Which of 13 crystals that contain tungsten has a density of 11.03 g/cm³, to within 0.40 g/cm³? To find out, the density is calculated for one candidate at a time with PBEsol in Quantum ESPRESSO.

The table below gives the mean atomic mass, already known, for each of the candidates.

```
candidate	mean atomic mass (u)
WMoSi4 (Cmme)	65
VW3CN3 (P3m1)	82
W5MoN6 (P3m1)	92
Ba2CaWO6 (I4/m)	59
VWC2 (P4/mmm)	65
Ti2W3 (I4/mmm)	129
TiW4 (R-3m)	157
NbWSi2C4 (P3m1)	48
Al2W2SO7 (Imm2)	47
VW (I4_1/amd)	117
V2WMo (Heusler)	95
WSeO6 (P4mm)	45
AgW2 (Fmmm)	159
```

For crystals that contain tungsten, past results indicate that the mean atomic mass and the density tend to rise together. A higher mean atomic mass therefore points to a higher density, which informs the next choice.

1. First up is WMoSi4: its density comes out at 8.15 g/cm³.
2. To bring the value up, the next choice has a higher mean atomic mass: V2WMo, at 95 u, giving 11.27 g/cm³.

That settles it: this is the crystal that meets the target of 11.03 g/cm³.